## Finding the biaxial strain in the (001) plane that gives LiCr4AsO8 (I-4m2) the wanted minimum direct gap

Using Quantum ESPRESSO 7.5 with PBEsol, I looked for the biaxial strain in the (001) plane at which the minimum direct gap of LiCr4AsO8 (I-4m2) came to 0.770 eV, allowing a deviation of 0.009 eV. The calculations could only be run at -1, -0.5, 0, +0.5 and +1 %.

I started at 0 %, which gave 0.826 eV. Too high, and one point was not enough to know the direction. A second run at +1 % gave 0.727 eV. A linear estimate from the previous two points gave about +0.57 %. I ran the nearest available setting, +0.5 %, which gave 0.774 eV. With that run inside the tolerance, the search was complete after three runs.